**Finding the biaxial strain in the (010) plane that gives Ta3WN4 (Imm2) the wanted strain normal to the plane**

Using SevenNet-l3i5 in SevenNet 0.13.0, I vary the biaxial strain in the (010) plane until the strain normal to the plane of Ta3WN4 (Imm2) is 0.315 % to within 0.060 %. For this, I am restricted to runs at -2, -1, +1 and +2 %.

Run 1 at +2 %: -0.765 %.
Result is too low. From physics, a crystal that is stretched in a plane usually gets thinner across it. Next I ran -1 %, and it gave 0.281 %.
Good enough: the result is within tolerance, and I made two runs in total.